# Picking out one of the crystals of space group I4/mmm with a given maximum zone-centre phonon frequency without LO shift

Which of these 9 crystals of space group I4/mmm has a maximum zone-centre phonon frequency without LO shift of 467 cm⁻¹, give or take 20 cm⁻¹? We go through them one by one, computing the maximum zone-centre phonon frequency without LO shift with AM05 in VASP 6.6.1. Earlier calculations provide the volume per atom for all of the candidates, collected in this table:

```
candidate  volume per atom (Å³)
Ca2SiO4                   10.57
Bi2SeO2                   18.28
TaNi2Si2                  12.53
NbNi2Si2                  12.64
InAu2                     18.69
ThNi2Ge2                  16.42
K2MgH4                    15.72
Sr2SiO4                   11.99
WSi2                      13.28
```

So, going by earlier results for crystals of space group I4/mmm, a larger volume per atom mostly means a lower maximum zone-centre phonon frequency without LO shift, and that is how the candidate is chosen.

1. Beginning with Bi2SeO2, we get a maximum zone-centre phonon frequency without LO shift of 441 cm⁻¹.
2. The value is too low. The next choice is therefore ThNi2Ge2, which has a smaller volume per atom of 16.42 Å³, and its result is 261 cm⁻¹.
3. That went the wrong way: ThNi2Ge2 takes us further from the target, which shows the volume per atom alone doesn't decide it. We keep going. Since that is too low, WSi2, with a smaller volume per atom of 13.28 Å³, is next. Result: 457 cm⁻¹.

So the search stops here, since this crystal is the one we were after, found after three runs.